Search for the biaxial strain in the (0001) plane that brings the strain normal to the plane of GaGe2SbTe5 (P3m1) to 1.068 %, within 0.200 %. The values are calculated with rev-vdW-DF2 in Quantum ESPRESSO 7.5. The calculations can be done at -1.5, -0.75, +0.75 and +1.5 % and at no other setting.

A first calculation at +0.75 % yields -0.740 %. Because a crystal that is stretched in a plane usually gets thinner across it and the current value is too low, the next setting to try is -0.75 %. This yields 0.951 %. The result is close enough to the target 1.068 %. No further run is needed.